In this section I look for the strain along [0001] under uniaxial stress that brings the uniaxial stress of SiC (P3m1) to 5.9 GPa, within 1.0 GPa, with calculations done in Quantum ESPRESSO at the PBEsol level. Only the settings -2, -1, +1 and +2 % were available for the runs.

A first run was made at +2 % and gave 10.3 GPa. It is known that more stretching needs more tensile stress. As the current value was too high, this pointed towards +1 %, and that run returned 5.3 GPa. This meets the target of 5.9 GPa within the tolerance, which brought the search to an end.